Using PBEsol in VASP, candidates from 12 films that contain hydrogen are calculated one after another to find an electron affinity of 3.5 eV, within 0.1 eV.

Listed below is the band gap of every candidate, as obtained in earlier calculations.

```
candidate        crystal structure                              film  band gap (eV)
Rb2CaH4(001)                I4/mmm                            21.9 Å            3.0
LaAlH6(11-20)                 R-3m                            16.1 Å            2.1
SrAlGeH(11-20)                P3m1                             8.5 Å            0.5
SrCaH4(010)                 Pmc2_1                            20.8 Å            2.8
Li3AgHN(001)                     –           10 Å, Ag at the surface            1.1
CsKMnH6(110)                 F-43m                             6.0 Å            2.3
CsKH2(001)                       –           11 Å, Cs at the surface            1.4
SrAlSnH(11-20)                P3m1                             4.5 Å            0.2
Ca2HN(11-20)                 P-3m1                            10.4 Å            1.0
Si3SnH(100)                      –  13 Å, H-capped, H at the surface            0.8
SrCdSnH2(11-20)               P3m1                            14.2 Å            0.2
Sr2Ca2H7F(010)                   –            14 Å, F at the surface            2.7
```

Earlier results for films that contain hydrogen show that those with a larger band gap mostly have a smaller electron affinity, and this guides the choice. A first calculation, for Sr2Ca2H7F(010), yields an electron affinity of 1.1 eV. With the result too low, Ca2HN(11-20) is chosen for its smaller band gap of 1.0 eV. It yields 1.6 eV. The value lies below the target, so the search turns to a smaller band gap and takes SrAlSnH(11-20), at 0.2 eV. This gives 3.5 eV. Its value matches the target of 3.5 eV within the tolerance, so the search ends here.